For ZrTiVN3 (P3m1) I looked for the strain along [1-100] under uniaxial stress that gives a mean nearest-neighbour distance of 2.1181 Å, accepting a deviation of up to 0.0009 Å. The calculations were done with r2SCAN in VASP 6.6.1. Only the following settings can be run: -1.6, -0.8, 0, +0.8 and +1.6 %.

Starting point: 0 %, with a result of 2.1357 Å. Status: the value is too high. From physics, stretching a crystal usually moves its atoms apart. I therefore ran -0.8 % next, which returned 2.1269 Å.

A straight line through the last two runs reaches the target at about -1.60 %. The nearest available setting is -1.6 %, which gives 2.1184 Å. The result is within tolerance of the target, so no further runs are needed. Total: three runs.